This section asks what share of As replaced by Sb brings the volume per atom of In2AsP (P3m1) to 31.26 Å³. A tolerance of 0.20 Å³ applies, and the calculations use PBE in the unnamed code. Calculations are available only at 0, 33.3, 66.7 and 100 %.

The search begins at 33.3 %, which yields 29.03 Å³. The result lies below the target. A single run gives no direction, so the next run is at 66.7 %. This yields 30.12 Å³. The direction was correct, but the step was too short. The search continues at 100 %, which yields 31.28 Å³. This meets the target of 31.26 Å³ within the tolerance. Three runs were needed in total.